The pressure at which the band gap of CsInO2 (P6_3/mmc) attains 2.2 eV, within 0.1 eV, was located by means of PBE calculations in SIESTA. Runs are available at 0, 4, 8 and 16 GPa and at no other settings.

We began at 0 GPa, which yielded 1.8 eV. An extreme setting was used for the first run, and its value fell short of the target. The remaining candidates therefore all lay to one side of it. Moving to 4 GPa gave 2.0 eV. From a linear estimate through the last two runs, the target should be reached at roughly 8.0 GPa. At 8 GPa, the closest accessible setting, the value was 2.2 eV. The result is within the tolerance, and no further runs were needed. In total the search took three runs.